## A search over pressure for a target Young's modulus of Sb (R-3m)

This section searches for the pressure that brings the Young's modulus of Sb (R-3m) to 75.4 GPa, within 0.5 GPa. All runs use PBEsol in VASP 6.6.1. Only the settings 0, 0.5, 1 and 2 GPa are open to us for calculations.

The first run, at 0 GPa, gives 70.7 GPa. I start at one end of the range, and the result falls short. This leaves settings on one side only. With 1 GPa, the value becomes 75.5 GPa. This meets the target of 75.4 GPa within the tolerance, and the search finishes after two runs.